Target: a lattice thermal conductivity at 300 K of 38.02 W/(m K), within 2.00 W/(m K). Candidates: 11 crystals that contain germanium. Method: PBEsol in the unnamed code, one crystal per run. Earlier calculations give the following values of Debye temperature for the candidates:

| candidate | structure | elastic Debye temperature (K) |
|---|---|---|
| Ge11Sn3 | R3m | 290.40 |
| Si3Ge11 | R3m | 390.63 |
| Ge3TeSeS | Cm | 277.75 |
| CuGeAsS | R3m | 326.09 |
| Zn2GeSnAs4 | I-4 | 293.73 |
| ZnGeAs2 | I-42d | 321.71 |
| ZnAg2GeTe4 | I-4 | 182.49 |
| SiGe | R-3m | 448.95 |
| ZnCu2GeSe4 | I-4 | 274.48 |
| Si3GeO8 | C2/m | 1018.66 |
| Si11Ge | P3m1 | 584.16 |

Earlier results for crystals that contain germanium show that those with a higher Debye temperature mostly have a higher lattice thermal conductivity at 300 K. We use this to guide the choice of the next candidate.

1. The first candidate is Ge11Sn3, and its lattice thermal conductivity at 300 K comes out at 17.36 W/(m K).
2. That is below the target, so the next candidate should have a higher Debye temperature: Si11Ge, whose Debye temperature is 584.16 K. It gives 56.38 W/(m K).
3. According to a straight line through the two most recent results, the target corresponds to a Debye temperature of about 445.94 K. The candidate closest to this value is SiGe, with 448.95 K, and it produces 51.95 W/(m K).
4. Too high. We move to a crystal with a lower Debye temperature, namely ZnGeAs2 (321.71 K), which gives 17.50 W/(m K).
5. The last two results, joined by a straight line, indicate a Debye temperature of about 397.50 K. The next candidate is therefore Si3Ge11, whose Debye temperature of 390.63 K is closest, and the calculation gives 33.69 W/(m K).

Where this leaves us: the wanted crystal should have a Debye temperature no lower than 390.63 K and no higher than 448.95 K. No candidate left untried meets that condition, so the search is closed after five runs. The best result was 33.69 W/(m K), obtained for Si3Ge11.